Among 14 crystals that contain indium, I looked for one with a band gap of 2.054 eV, within 0.100 eV, calculating one at a time with r2SCAN in VASP 6.6.1. All structures had been relaxed beforehand with PBEsol. Here are the known values of the mean atomic mass for all the candidates.

```
candidate       structure  mean atomic mass (u)
Na2ScInF6           Fm-3m                  32.0
ZnIn2Se4             Aem2                  87.3
InPt4Sb              C2/m                 169.5
AlInB3N5               Cm                  24.4
Al3InN4                Cm                  31.5
Ca2In                Pnma                  65.0
YScIn2N4               Cm                  52.4
Sc2GaInN4            P2/m                  41.3
GaIn2SbP2            P3m1                  80.5
Zr12AlInCo2Sb2        P-6                  88.8
GaInCu2O4            P2/m                  47.0
In2CuAg              P3m1                 100.3
Sr2InTlHg4           R-3m                 162.1
AlIn5As6            P-4m2                  87.6
```

Earlier results for crystals that contain indium show that those with a higher mean atomic mass mostly have a smaller band gap, so I used that to guide the choice. Starting with GaIn2SbP2, I got a band gap of 0.000 eV. Since the result was too low, I moved to a crystal with a lower mean atomic mass, AlInB3N5 (24.4 u), and got 2.510 eV. The last two results, joined by a straight line, point to a mean atomic mass of about 34.6 u. Among those left, Na2ScInF6 is closest with 32.0 u. Its result was 2.652 eV. The result for Na2ScInF6 moved away from the target, against the rule of thumb, so the mean atomic mass is clearly not all that counts. Since the result was too high, I moved to a crystal with a higher mean atomic mass, YScIn2N4 (52.4 u), and got 1.721 eV. Going by a straight line through the last two results, a mean atomic mass of about 45.1 u should hit the target. That made GaInCu2O4, with 47.0 u, the next choice, and it gave 0.889 eV. With GaInCu2O4, the value went the wrong way despite the rule of thumb. The mean atomic mass evidently isn't the whole story. To bring the value up, I chose Sc2GaInN4, with a lower mean atomic mass of 41.3 u, and it gave 2.053 eV. That matches the target of 2.054 eV, so the search among the crystals ended here after six runs.